# Finding the share of Se replaced by S that gives SiSe2 (Ibam) a chosen lattice parameter a

For SiSe2 (Ibam) we are looking for the share of Se replaced by S that gives a lattice parameter a of 5.53 Å, with a tolerance of 0.02 Å. The calculations use PBE+D3(BJ) in GPAW 26.7.0. The list of possible settings is short: 0, 25, 50, 75 and 100 %. Nothing outside that list can be run.

Starting at 100 %, we get 5.39 Å. Since the first run sat at one end of the range and its value was already too low, there is only one direction left to go. So we move to 75 %, which gives 5.46 Å. The linear estimate from the last two runs is about 50 %. We take 50 %, the nearest setting we have, which gives 5.57 Å. No setting hits the target here. The neighbours 50 % and 75 % bracket 5.53 Å, yet both miss by more than the tolerance. The nearest result comes from 50 %, at 5.57 Å, and a straight line between the two puts the crossing near 59 %.

For reference, the table collects all of those runs in sequence.

| share replaced (%) | a (Å) |
|---|---|
| 100 | 5.39 |
| 75 | 5.46 |
| 50 | 5.57 |